Among 11 crystals that contain niobium, we search for one with a density of 4.813 g/cm³ within 0.200 g/cm³, calculating each candidate separately with PBEsol in VASP.

The table gives the known mean atomic mass of the candidates.

| candidate | mean atomic mass (u) |
|---|---|
| YNbO4 (P2/c) | 40.97 |
| ScNbO4 (Cmmm) | 33.64 |
| ZrTiNbN3 (P3m1) | 45.67 |
| ZrNbSiC (R3m) | 56.06 |
| NbSe (NiAs type) | 85.94 |
| TiTaNb2N4 (R-3m) | 58.83 |
| Nb4CN3 (P-3m1) | 53.21 |
| TaNbP2O8 (Immm) | 38.65 |
| TaNbO5 (C2/m) | 50.55 |
| NbW2C3 (P6_3/mmc) | 82.77 |
| Sr2HfNbO6 (I4/m) | 54.26 |

For crystals that contain niobium, a higher mean atomic mass mostly goes with a higher density, as earlier results show. We use this to choose. For Sr2HfNbO6, the first candidate, the result is 6.837 g/cm³. To bring the value down, TaNbP2O8 is calculated (mean atomic mass 38.65 u, lower): 6.786 g/cm³. Too high, then. Next is ScNbO4, whose mean atomic mass of 33.64 u is lower, and it yields 4.745 g/cm³. Since this crystal meets the target, the search is complete after three runs.